### Dependence of the band gap of KNbO3 (R3m) on biaxial strain in the (11-20) plane

This section finds, by r2SCAN+D3(BJ) calculations in the unnamed code, the biaxial strain in the (11-20) plane at which the band gap of KNbO3 (R3m) comes within 0.02 eV of 2.39 eV. Calculations are available only at -2, -1, 0, +1 and +2 %.

The first run, at 0 %, gives 2.67 eV. The result lies above the target. To find out which way the value moves, a run at -1 % is made, giving 2.49 eV. A straight line through the last two results puts the target near -1.6 %. At -2 %, the nearest setting available, the value is 2.39 eV. The deviation from the target 2.39 eV is within the tolerance, so the search stops here.